My aim was to find a crystal among 14 crystals that contain lead with a volume per atom of 29.4 Å³, allowing a deviation of 0.5 Å³. Each candidate was calculated separately with rev-vdW-DF2 in VASP.

The candidates and their known mean atomic mass are given in the following table.

```
candidate	structure	mean atomic mass (u)
CdPbSe2	Pmn2_1	119.39
SnPbC2	P3m1	87.48
TaRuPb2O6	Pmm2	79.24
PbSnS2	Cm	97.51
Ag2SnPbS5	P3m1	77.99
SnPbNF	Amm2	89.73
NiPb3Te4	R3m	148.84
GePbCS	R3m	80.98
GePbO2	Cm	77.96
PbSe	rock salt	143.09
Si2Pb3C3	P3m1	89.23
HgPbS2	Amm2	117.98
ZnPbO2	Pmma	76.14
NiPbCl4	C2/m	67.95
```

Among crystals that contain lead, a higher mean atomic mass mostly goes with a larger volume per atom, according to earlier results. This helped me decide which candidate to try.

I began the search with HgPbS2 and obtained 24.7 Å³. Because the result was too low, I looked for a higher mean atomic mass and chose PbSe at 143.09 u. I got 29.4 Å³. This crystal matches the target of 29.4 Å³ within the tolerance, which ended my search.